Choosing the strain along [111] under uniaxial stress that gives GaCo (CsCl type) a wanted minimum optical phonon frequency

This search concerns GaCo (CsCl type) and its minimum optical phonon frequency. The target is 244.8 cm⁻¹, with a tolerance of 2.0 cm⁻¹. The setting to vary is the strain along [111] under uniaxial stress, and the runs use PBEsol in SIESTA. Runs can be carried out at -1.6, -0.8, +0.8 and +1.6 % and at no other settings.

The search starts at +1.6 %. The result is 206.7 cm⁻¹. The first run was made at a setting at one end of the range, and its value was too low, so only settings on one side remain. The next run therefore uses −0.8 %, which gives 244.8 cm⁻¹. The result lies within the tolerance. The search took two runs in total.